# Strain along [001] under uniaxial stress as a control on the volume per atom of Sc4InN5 (Immm)

Goal: a volume per atom of 11.64 Å³ for Sc4InN5 (Immm), within 0.01 Å³, by choice of strain along [001] under uniaxial stress. The runs are done with r2SCAN in VASP 6.6.1. Only the settings -1.2, 0, +1.2 and +2.4 % are available for runs.

We start at 0 % and obtain 11.72 Å³.

So far the result is too high. We know that stretching a crystal usually gives it more volume. This points to -1.2 % as the next setting, which gives 11.64 Å³.

The target is reached at -1.2 %, with 11.64 Å³. This took two runs.